The question here is which of 10 crystals of space group Pm that contain phosphorus has a minimum direct gap of 2.9 eV, to within 0.1 eV. We calculate the minimum direct gap for one candidate at a time with PBE0@PBE in GPAW. The crystal structures were relaxed beforehand with PBEsol.

The table below gives the mean atomic mass of each candidate, which is already known.

```
candidate    mean atomic mass (u)
Cs2PNO6                      40.7
AlGa3SbAs2P                  67.3
Al3Ga2InP6                   43.4
AlGaIn6P8                    64.6
AlInAsP                      61.9
Al3InP4                      40.0
Al2Ga2AsP3                   45.2
Ga3InAs3P                    72.5
Ga5InAs3P3                   65.1
Al5GaP6                      32.5
```

In earlier work on crystals of space group Pm that contain phosphorus, the minimum direct gap has generally been smaller where the mean atomic mass is higher, so we pick candidates with that in mind.

A first calculation, for Al3InP4, yields a minimum direct gap of 3.2 eV.

Since the value is too high, a crystal with a higher mean atomic mass comes next. That is Al3Ga2InP6, at 43.4 u, and it yields 2.9 eV.

That makes this the crystal we were after, and the search is complete.